Search over strain along [001] under uniaxial stress for a target mean nearest-neighbour distance in W2MoO9 (Cmmm)

At which strain along [001] under uniaxial stress does the mean nearest-neighbour distance of W2MoO9 (Cmmm) come to 1.918 Å, within 0.001 Å? Calculations with PBE in VASP give the answer. Calculations are available only at the following settings: -1.6, -0.8, 0, +0.8 and +1.6 %.

At 0 %, the first run gives 1.915 Å. We know that stretching a crystal usually moves its atoms apart. With the value too low, the next run uses +0.8 % and gives 1.918 Å. This is within the tolerance, so the search stops here.